The target is a mean nearest-neighbour distance of 2.361 Å for Al2AsP (P3m1), within 0.003 Å, and the setting to find is the thickness of a film with (11-20) faces. The runs used MACE-MPA-0 in MACE 0.3.16. The available settings for runs are 3.9, 7.9, 11.8 and 15.7 Å, and no others.

I started at 11.8 Å, which gives 2.373 Å.

The value is too high. With only one run the direction is unknown, so I tried 7.9 Å, which gives 2.360 Å. This lies within the tolerance of the target, which ends the search.